**Screening crystals of space group I-4m2 that contain fluorine for a given density**

Target: a density of 2.3 g/cm³, within 0.1 g/cm³. Candidates: 8 crystals of space group I-4m2 that contain fluorine. Method: PBE in the unnamed plane-wave code, one candidate per run.

The following table gives the mean atomic mass of each candidate, known before the search.

```
candidate  mean atomic mass (u)
CsGaF4                       46
KScF4                        27
GaTlF4                       58
KGaF4                        31
KAlF4                        24
RbGaF4                       39
KInF4                        38
NaGaF4                       28
```

The search is guided by earlier results for crystals of space group I-4m2 that contain fluorine, in which a higher mean atomic mass mostly came with a higher density.

1. Run 1: KScF4, with a density of 2.5 g/cm³.
2. The value is too high. The candidate KAlF4 has a lower mean atomic mass, 24 u, and its result is 2.3 g/cm³.

This matches 2.3 g/cm³ within the tolerance. The search ends here.